**W4Se7S (P3m1): volume per atom as controlled by biaxial strain in the (0001) plane**

The aim is to find the biaxial strain in the (0001) plane at which W4Se7S (P3m1) has a volume per atom of 18.24 Å³ (tolerance 0.06 Å³). Calculations were run with PET-OMAD-S+D3(BJ) in UPET. The available settings are limited to -2, -1, 0, +1 and +2 %.

A first calculation at 0 % returns 18.53 Å³. It is known that stretching a crystal usually gives it more volume. As the value at this point was too high, -2 % was chosen next and returned 17.97 Å³.

Drawing a straight line through the last two results puts the target near -1.0 %. At -1 %, the nearest setting available, the value is 18.24 Å³. The value is accepted, being within the tolerance, and the search ends.

For reference, the runs are summarised below in the order in which they were performed.

| strain (%) | volume per atom (Å³) |
|---|---|
| 0 | 18.53 |
| -2 | 17.97 |
| -1 | 18.24 |